# Finding the biaxial strain in the (010) plane that gives InAg2Sn (Cmmm) a set volume per atom

Target: a volume per atom of 21.167 Å³ for InAg2Sn (Cmmm), within 0.050 Å³. Calculations with PBE in Quantum ESPRESSO search over biaxial strain in the (010) plane. Only the settings -2, -1, 0, +1 and +2 % are available for runs.

A first calculation at -2 % yields 21.076 Å³. The current value is too low. As stretching a crystal usually gives it more volume, the search steps to -1 % and obtains 21.320 Å³. No available setting hits 21.167 Å³. The results for the neighbours -2 % and -1 % bracket it without either falling within tolerance. The best is -2 % at 21.076 Å³. Linear interpolation estimates about -1.6 %.